## Matching a required minimum direct gap within crystals of four elements

Among 8 crystals of four elements, we look for one whose minimum direct gap equals 3.1 eV within 0.1 eV. VASP 6.6.1 calculates the minimum direct gap at the MN15 level for one candidate at a time.

The table below lists the known mean atomic mass of each candidate.

<table>
<tr><th>candidate</th><th>structure</th><th>mean atomic mass (u)</th></tr>
<tr><td>MgCu2GeTe4</td><td>I-42m</td><td>92</td></tr>
<tr><td>Cu2HgGeTe4</td><td>I-42m</td><td>114</td></tr>
<tr><td>LiAlCd2Se4</td><td>I-42m</td><td>72</td></tr>
<tr><td>ZnCu2GeTe4</td><td>I-42m</td><td>97</td></tr>
<tr><td>AlCd2AuSe4</td><td>I-42m</td><td>96</td></tr>
<tr><td>CdCu2GeTe4</td><td>I-42m</td><td>103</td></tr>
<tr><td>AlCd2AgSe4</td><td>I-42m</td><td>84</td></tr>
<tr><td>Ga2Cu2Te3S</td><td>C2</td><td>85</td></tr>
</table>

The choice draws on earlier results for crystals of four elements: where the mean atomic mass is higher, the minimum direct gap is mostly smaller.

The search begins with AlCd2AuSe4. Its minimum direct gap comes out at 2.5 eV. The value undershoots, so we select AlCd2AgSe4, whose mean atomic mass of 84 u is lower. This gives 3.1 eV. That value meets the target, which identifies this crystal and ends the search.